# Tuning the biaxial strain in the (001) plane to reach a chosen volume per atom in Ti2Al12WMo (I4/mmm)

The goal is a volume per atom of 14.627 Å³ for Ti2Al12WMo (I4/mmm), within 0.040 Å³. We look for the biaxial strain in the (001) plane that gives it. The runs use PBEsol in VASP 6.6.1. Nothing between the listed points is computed. The available settings are -3, -2, -1 and 0 %.

At 0 %, the first run gives 15.089 Å³. Right now we are too high. From physics, stretching a crystal usually gives it more volume. So the next run should use -1 %. That run gives 14.847 Å³. Draw a straight line through the last two runs. It hits the target at about -1.9 %. The nearest setting we can use is -2 %, and it gives 14.606 Å³. This is close enough to 14.627 Å³. We are done, after three runs.